Let's search 8 crystals of space group P3m1 for one whose minimum direct gap comes to 1.70 eV, within 0.08 eV, calculating one candidate at a time with PBEsol in Quantum ESPRESSO 7.5. For the structures, we used ones already relaxed with PBE, a separate method from the one used here. What we have to start with is the mean atomic mass of each one:

```
candidate    mean atomic mass (u)
Li3LaSeC                     41.8
Si2GeC3                      27.5
ScBN2                        20.9
Si2PbC3                      49.9
Cd6Se5S                      91.8
SiPbC2                       64.8
MgZn5Cd2Te8                  99.8
Si2SnC3                      35.2
```

Going by earlier results for crystals of space group P3m1, those whose mean atomic mass is higher mostly have a minimum direct gap that is smaller. That steers the next pick.

Starting with ScBN2, we get a minimum direct gap of 2.04 eV. That is too high, so a crystal with a higher mean atomic mass comes next: Si2GeC3, with a mean atomic mass of 27.5 u. It gives 2.99 eV. Here the rule of thumb fails, since Si2GeC3 ends up further from the target, so something besides the mean atomic mass plays a part. As the value exceeded the target, SiPbC2, whose mean atomic mass is higher at 64.8 u, was calculated next and gave 0.25 eV. A linear estimate from the last two results suggests a mean atomic mass of roughly 45.1 u. The nearest remaining candidate is Li3LaSeC, with 41.8 u, and it gives 1.71 eV. Here we have it: this crystal is the one we wanted.